### Tuning Cd4Se3S (P-43m) to a wanted volume per atom by varying the share of Se replaced by Te

To find the share of Se replaced by Te that brings the volume per atom of Cd4Se3S (P-43m) to 27.3 Å³ (within 0.2 Å³), I ran a series of PBEsol calculations with VASP. Only the following settings are available for the runs: 0, 33.3, 66.7 and 100 %.

A first calculation at 66.7 % comes out at 30.2 Å³. Too high, but a single run doesn't show the trend. A second run at 100 % gives 31.7 Å³. A linear estimate from the last two runs says about 2 %. So the next run is at 0 %, the nearest available, giving 27.3 Å³. That meets the target within the tolerance, and the search ends here.